Search over biaxial strain in the (0001) plane for a target volume per atom of ScCu3Se3 (R-3)

We look for the biaxial strain in the (0001) plane that brings the volume per atom of ScCu3Se3 (R-3) to 18.187 Å³, to within 0.060 Å³, with PET-OMAD-S calculations run in UPET 0.3.1. Runs can be done only at -1.5, 0, +1.5 and +3 %.

Starting point: 0 %, giving 17.790 Å³.

The current result is too low. Because stretching a crystal usually gives it more volume, the step goes to +1.5 %. It gives 18.155 Å³. The result is close enough to 18.187 Å³, and the search ends here.